The aim of this part was to find the pressure at which the density of WSe2 (R3m) reached 10.291 g/cm³, within 0.030 g/cm³. To answer this, calculations were run with GFN1-xTB in tblite. We were able to run the calculations at 0, 1, 2 and 3 GPa and at no other settings.

At 2 GPa, the first calculation gave 10.447 g/cm³. At this point the value was too high. From physics, pressure raises the density. Following this, 1 GPa was run next and gave 10.282 g/cm³.

This result was close enough to the target of 10.291 g/cm³, and the search was stopped after two runs. Interpolating between the runs, exactly 10.291 g/cm³ would have been reached at about 1.05 GPa.